We search 13 crystals of three elements for an effective hole mass of 0.226 mₑ, within 0.040 mₑ, with one PBE+D3(BJ) calculation in VASP per candidate. Values of minimum direct gap for all candidates, taken from earlier calculations, are as follows.

| candidate | minimum direct gap (eV) |
|---|---|
| CsSnBr3 (cubic perovskite) | 0.47 |
| Zr4Se3S5 (Cm) | 0.61 |
| Ga2TeSe (P6_3mc) | 0.34 |
| ScAlO3 (R3m) | 3.14 |
| GaInSe2 (P6_3mc) | 0.40 |
| BeSnS2 (Cm) | 2.17 |
| ScSbS3 (C2/m) | 0.62 |
| AlB7P8 (Imm2) | 0.76 |
| Al3SbAs2 (I-4m2) | 1.19 |
| Si3Ge3N8 (R-3m) | 2.68 |
| BiSb3S6 (Cm) | 0.32 |
| Hg3TeS2 (C2) | 0.66 |
| CdSnO2 (P2_1/m) | 0.97 |

For crystals of three elements, earlier results indicate that the effective hole mass is mostly larger where the minimum direct gap is larger. This guides the choice. We start with BeSnS2, whose effective hole mass comes out as 0.467 mₑ. Too high. The next candidate has a smaller minimum direct gap: Al3SbAs2, at 1.19 eV, gives 0.217 mₑ. The search therefore ends here, with this crystal as the one sought.